### Search among crystals with the rock-salt structure for a specified density

This memo reports a search among 11 crystals with the rock-salt structure for one with a density of 6.8 g/cm³, to within 0.3 g/cm³. Candidates are calculated one after another with PBE using the unnamed code.

Known values of mean atomic mass for all candidates are given in the following table.

| candidate | mean atomic mass (u) |
|---|---|
| HfC | 95.3 |
| AgBi | 158.4 |
| BaTl | 170.9 |
| MnS | 43.5 |
| VN | 32.5 |
| CuO | 39.8 |
| KF | 29.0 |
| CaS | 36.1 |
| ZrC | 51.6 |
| TiC | 29.9 |
| TlH | 102.7 |

Within crystals with the rock-salt structure, the mean atomic mass and the density have tended to rise together: those with a higher mean atomic mass mostly have a higher density. This informs the choice.

A first calculation for HfC returns 12.6 g/cm³.

The value is above target. A lower mean atomic mass should help, so KF (mean atomic mass 29.0 u) was run next and gives 2.4 g/cm³.

On a linear estimate, the target corresponds to a mean atomic mass of about 57.6 u. Running ZrC, the closest remaining candidate at 51.6 u, gives 6.6 g/cm³.

That matches the target of 6.8 g/cm³, and the search ends after three runs.